For 9 crystals that contain indium, the minimum direct gap is calculated with LDA in VASP, candidate by candidate, until one reaches 3.55 eV within 0.06 eV.

The table below collects the mean nearest-neighbour distance of all candidates, as obtained in earlier calculations.

| candidate | structure | mean nearest-neighbour distance (Å) |
|---|---|---|
| La2Sc2InN5 | C2/m | 2.29 |
| Y3InN4 | Cmmm | 2.36 |
| Al2InN3 | P-3m1 | 2.10 |
| Y3InN4 | R-3m | 2.38 |
| GaIn2N3 | P-3m1 | 2.22 |
| TaInSn2O6 | P4/mmm | 2.13 |
| Al5InN6 | P4/mmm | 1.98 |
| InSe | R3m | 2.63 |
| In2S3 | I4_1/amd | 2.49 |

Among crystals that contain indium, a larger mean nearest-neighbour distance mostly goes with a smaller minimum direct gap, according to earlier results. This guides the choice of candidates. The first candidate is Y3InN4 (R-3m), with a minimum direct gap of 1.33 eV. With the value too low, Al5InN6 follows, with a smaller mean nearest-neighbour distance of 1.98 Å. It yields 3.57 eV. That is within the tolerance, which ends the search with this crystal.